Exercise: screening sheets that contain germanium by minimum direct gap

Which of 12 sheets that contain germanium has a minimum direct gap of 1.40 eV, within 0.04 eV? The minimum direct gap is calculated with LDA in VASP 6.6.1, one candidate at a time.

We start from known values. The mean nearest-neighbour distance of each candidate has been calculated before, and the table shows the results.

```
candidate,form,mean nearest-neighbour distance (Å)
GeSnPb2S4,single layer,2.559
InGeBiSe4,single layer,2.718
Ba2GeSnS4,single layer,2.692
Ba2GeSnTe4,single layer,3.012
GeBi2Te3S,single layer,2.893
GeBiSbTe4,single layer,2.955
Ba2GeSnSe4,single layer,2.818
GeTe,single layer,2.697
GeSb2Te3Se,single layer,2.881
InGeBiS4,single layer,2.595
MgGe2O3,single layer,1.960
Ge2Bi2Se5,single layer,2.797
```

We can be guided by a trend seen before in sheets that contain germanium: those with a larger mean nearest-neighbour distance mostly have a smaller minimum direct gap. Our first choice is Ba2GeSnS4, which gives 0.57 eV. This is too low, so we turn to a crystal with a smaller mean nearest-neighbour distance: MgGe2O3, with 1.960 Å. It gives 2.50 eV. Too high. We therefore choose InGeBiS4, whose mean nearest-neighbour distance is larger (2.595 Å), and find 0.73 eV. The value falls short, which points to a crystal with a smaller mean nearest-neighbour distance. For GeSnPb2S4 (mean nearest-neighbour distance 2.559 Å) the calculation yields 1.05 eV. After four runs, the search ends without finding the crystal. The rule we followed and the values already computed point to a mean nearest-neighbour distance somewhere between 1.960 Å and 2.559 Å. None of the remaining candidates lies in that window. Of all the results, that of GeSnPb2S4 came closest, at 1.05 eV.